For In8SiGeO16 (P-1), the pressure is sought at which the minimum direct gap equals 1.236 eV within 0.005 eV. All runs use PBEsol in VASP 6.6.1. The data cover the settings 0, 2, 4 and 6 GPa and no others.

Starting at 0 GPa yields 1.141 eV. Too low a value at the very first setting, which lies at one end of the range, leaves settings on one side only. Of these, 2 GPa is tried next and gives 1.164 eV.

A further step in the same direction, to 6 GPa, returns 1.239 eV. That result meets the target of 1.236 eV within the tolerance, so no further runs are needed. By interpolation, the setting for exactly 1.236 eV is about 5.84 GPa.